Searching crystals that contain caesium for a wanted minimum direct gap

Using r2SCAN in VASP, I compute the minimum direct gap of one candidate after another among 12 crystals that contain caesium until one is at 1.8 eV to within 0.2 eV. All geometries come from an earlier relaxation with PBE. The mean atomic mass is already known for every candidate and is listed below.

| candidate | mean atomic mass (u) |
|---|---|
| CsPbF3 (cubic perovskite) | 79.42 |
| CsLiNb2O6 (R3m) | 42.17 |
| CsLiBrCl (R3m) | 63.80 |
| CsYTi2O6 (P4/mmm) | 41.35 |
| CsYHf2O6 (P4/mmm) | 67.48 |
| Cs6IBrO2 (P4/mmm) | 103.63 |
| Cs2SnPbBr6 (P4/mmm) | 107.12 |
| CsPbCl3 (cubic perovskite) | 89.29 |
| Cs5ICl4 (P4/mmm) | 93.33 |
| CsPbI3 (cubic perovskite) | 144.16 |
| Cs2Au2IBr5 (Fmm2) | 118.62 |
| CsPbBr3 (cubic perovskite) | 115.96 |

Previous results for crystals that contain caesium link a higher mean atomic mass with a smaller minimum direct gap in most cases, and I choose the next candidate with that in mind.

1. Candidate 1 is Cs5ICl4. Result: 4.6 eV.
2. The result is above the target, so I picked CsPbI3, with a higher mean atomic mass of 144.16 u. Result: 1.8 eV.

Close enough to 1.8 eV. This is the one.